Search among 13 crystals that contain hydrogen for a band gap of 3.5 eV (tolerance 0.2 eV). Each candidate run separately, rev-vdW-DF2 in Quantum ESPRESSO 7.5. Known values of formation energy from previous calculations, per candidate:

| candidate | formation energy (eV/atom) |
|---|---|
| HS (rock salt) | 1.012 |
| SrPbH4 (P4/nmm) | -0.159 |
| HS (P4_12_12) | -0.120 |
| CuAsH4 (Cmmm) | 0.498 |
| GeH2 (P2_12_12_1) | 0.357 |
| MgGa2H8 (P-3m1) | 0.018 |
| SnH4N2F2 (C2/m) | -1.029 |
| MgB2H8 (P-3m1) | -0.112 |
| CuPH4 (Cmmm) | 0.479 |
| MgP2H8 (P-3m1) | 0.432 |
| MgAl2H8 (P-3m1) | -0.067 |
| MgZnSn2H6 (Amm2) | 0.263 |
| MgIn2H8 (P-3m1) | 0.144 |

The choice of candidates relies on earlier results for crystals that contain hydrogen, in which a higher formation energy has mostly come with a smaller band gap.

First candidate: MgAl2H8. Band gap: 4.5 eV.

Too high, so the search moves to a higher formation energy. MgIn2H8, with 0.144 eV/atom, gives 3.0 eV.

Estimate by straight line: formation energy ≈ 0.074 eV/atom. Next MgGa2H8 (0.018 eV/atom): 3.5 eV.

This crystal fits. No further candidates checked.